We seek the pressure at which the band gap of Si11Sn (Cm) equals 0.49 eV to within 0.01 eV. The calculations use LAK as implemented in VASP 6.6.1. All structures used here were relaxed beforehand with r2SCAN. Runs are limited to 0, 2, 4, 6 and 8 GPa, and no intermediate settings are available.

The first run, at 0 GPa, gives 0.53 eV.

A value that is too high at the outermost setting leaves only one direction for the search. The next run therefore used 2 GPa, and the value obtained was 0.48 eV.

The target value is thus reached within the tolerance, and the search ends at this point.